Here is a search problem. Which of these 15 crystals of space group Cmc2_1 has a transverse speed of sound of 4.528 km/s to within 0.100 km/s? We answer it with MACE 0.3.16 at the MACE-MPA-0 level, one candidate after another. We start from the mean nearest-neighbour distance of the candidates, which earlier calculations provide:

```
candidate  mean nearest-neighbour distance (Å)
MgZnCd2O4                                 2.05
Mg3Ge2O7                                  1.94
WMo2N3                                    2.17
Na2GeS3                                   2.41
Sc2SiO5                                   1.86
Ba2CaAs2                                  3.08
Al3PN2                                    2.00
Sc2NbO5                                   2.03
AlIn2N3                                   2.04
ZrTa3Si4                                  2.51
Ge3N2O3                                   1.88
Al2GaN3                                   1.91
Li2PbO3                                   2.00
La2ZrTiO7                                 2.05
Sc2HfO5                                   2.05
```

Among crystals of space group Cmc2_1, a larger mean nearest-neighbour distance has mostly gone with a lower transverse speed of sound in earlier results, which tells us where to look.

As a first try we take AlIn2N3. The calculated transverse speed of sound is 3.300 km/s. This is too low, so a crystal with a smaller mean nearest-neighbour distance is chosen next: Ge3N2O3, with a mean nearest-neighbour distance of 1.88 Å. It gives 3.548 km/s. Being below the target, the result points to a smaller mean nearest-neighbour distance. For Sc2SiO5 (mean nearest-neighbour distance 1.86 Å), the calculation gave 4.535 km/s. This crystal fits the target, and the search is done.